## A search of crystals of space group P-3m1 for a specified maximum zone-centre phonon frequency without LO shift

From 10 crystals of space group P-3m1, a crystal is to be identified whose maximum zone-centre phonon frequency without LO shift is 157 cm⁻¹, within 20 cm⁻¹. The maximum zone-centre phonon frequency without LO shift is obtained one candidate at a time from PBEsol calculations in the unnamed code. The bulk modulus of each candidate is known from earlier calculations and is listed below.

| candidate | bulk modulus (GPa) |
|---|---|
| Sc2AlN3 | 225.05 |
| InAuPd2Sn2 | 83.04 |
| LuGa2InO6 | 184.85 |
| InAg2Au | 103.52 |
| PdPtSn2 | 132.97 |
| Cs5RbBr6 | 12.72 |
| Rb4NbGaF12 | 13.91 |
| Zr2PC | 176.26 |
| Ce2ZrS6 | 90.24 |
| Ni5CuSn6 | 122.34 |

The choice is guided by earlier results for crystals of space group P-3m1: where the bulk modulus is higher, the maximum zone-centre phonon frequency without LO shift is mostly higher as well. The search begins with Zr2PC. Its maximum zone-centre phonon frequency without LO shift is calculated to be 517 cm⁻¹. As the value exceeds the target, the next candidate should have a lower bulk modulus. This is InAuPd2Sn2, at 83.04 GPa, which gives 166 cm⁻¹. This lies within the tolerance, and the crystal is accordingly the one sought.